Which of 13 crystals that contain aluminium has a band gap of 2.587 eV, within 0.200 eV? The band gap is calculated with PBEsol in CP2K, one candidate at a time. All calculations start from structures that had been relaxed with PBE.

Known values of the mean atomic mass for the candidates are listed here.

| candidate | structure | mean atomic mass (u) |
|---|---|---|
| Y2AlGa2N5 | I4mm | 41.43 |
| NbAlO4 | P2_1 | 30.65 |
| Al4NiRhRu2 | R-3m | 58.96 |
| La2AlGaO6 | R-3 | 47.05 |
| AlGaCdS4 | I-4 | 48.19 |
| ZrAl2PbO6 | R32 | 44.84 |
| TiAl7Rh3W | P312 | 60.78 |
| AlAsO4 | P3_121 | 27.65 |
| NaNb2AlO6 | P4/mmm | 33.18 |
| AlGaCdS4 | P2 | 48.19 |
| Al2Co2Pt | I4/mmm | 73.38 |
| MnAlFeSb | P2_1 | 64.88 |
| TaAl2Ni | Heusler | 73.40 |

The choice of candidate rests on a trend from earlier results for crystals that contain aluminium. Those with a higher mean atomic mass mostly show a smaller band gap. First comes Al4NiRhRu2, whose band gap is 0.000 eV. The result is too low. With a lower mean atomic mass of 33.18 u, NaNb2AlO6 is next and gives 0.000 eV. Too low, so we move to a lower mean atomic mass. For AlAsO4, with 27.65 u, the result is 3.804 eV. Linear estimate for the mean atomic mass: about 29.42 u. The nearest remaining candidate, NbAlO4 at 30.65 u, gives 2.493 eV. This is the crystal sought. It was found after four runs.